At which pressure does the net spin moment per atom of Mn3Ge (P6_3/mmc) come to 1.033 μB, within 0.007 μB? The following runs with PBEsol in GPAW settle this. The workflow can run calculations only at 0, 4, 8, 12 and 16 GPa.

We start at 0 GPa and obtain 1.076 μB. With the first result too high and the first setting already at the edge of the range, there is only one direction left to search. Running 4 GPa next gives 1.038 μB. This meets the target within the tolerance, and the search is complete after two runs.